We look for the biaxial strain in the (0001) plane at which B6O (R-3m) has a lattice thermal conductivity at 300 K of 279.6 W/(m K), within 2.0 W/(m K), using PBEsol calculations in VASP. Calculations are available only at the following settings: -3, -2, -1 and 0 %.

A first calculation at −3 % yields 283.6 W/(m K). Starting at an extreme setting gave a value above the target. The remaining candidates therefore all lie on one side, and −2 % is tried next. The result is 274.1 W/(m K). No available setting reaches the tolerance. The results for −3 % and −2 %, which are neighbours, lie on either side of the target of 279.6 W/(m K). Choosing the closer one gives −3 % with 283.6 W/(m K). On a straight line between them the target lies at about −2.6 %.